**Picking one of the crystals of two elements by its effective electron mass**

We look for an effective electron mass of 1.1 mₑ, within 0.1 mₑ, among 10 crystals of two elements. The effective electron mass is calculated with r2SCAN+D4 in the unnamed plane-wave code, one candidate at a time. We already know the band gap of each candidate from earlier calculations:

\begin{tabular}{lrr}
\hline
candidate & structure & band gap (eV) \\
\hline
AcI3 & P6\_3/m & 3.31 \\
AcCl3 & P6\_3/m & 5.61 \\
InS & C2/m & 1.61 \\
MgO & wurtzite & 4.25 \\
AlCl3 & C2/m & 5.86 \\
Bi2Te3 & R3m & 0.62 \\
AlN & wurtzite & 4.95 \\
AcBr3 & P6\_3/m & 4.60 \\
Sb2Te3 & R-3m & 0.35 \\
SiS2 & Ibam & 3.17 \\
\hline
\end{tabular}

To choose, we use what earlier results show for crystals of two elements. Those with a larger band gap mostly have a larger effective electron mass as well.

We begin with Bi2Te3 and get 0.1 mₑ.

That is too low. So next we pick a crystal with a larger band gap: AlCl3, at 5.86 eV. It gives 1.0 mₑ.

It meets the target within the tolerance. We have found our crystal.